**Determination of the pressure required for a target density of states near the Fermi level in Cs2AuPtO6 (Fm-3m)**

The aim was to identify the pressure at which Cs2AuPtO6 (Fm-3m) has a density of states near the Fermi level of 1.107 states/eV per atom, within 0.020 states/eV per atom. To this end, PBE calculations were carried out with CP2K. The available settings are restricted to 0, 5, 10, 15 and 20 GPa.

A first run at 0 GPa gave 1.277 states/eV per atom.
The first run sat at the edge of the available settings and exceeded the target. The search therefore moved inward to 10 GPa, where the result was 1.049 states/eV per atom.
Since the target is bracketed by the runs at 0 GPa and 10 GPa, a run at 5 GPa, between the two, was performed, yielding 1.145 states/eV per atom.
No setting was found that meets the tolerance. The results for 5 GPa and 10 GPa, two neighbouring settings, lie on either side of 1.107 states/eV per atom. With 1.145 states/eV per atom, 5 GPa comes closest. Interpolating linearly between the two results gives an estimate of about 7.0 GPa.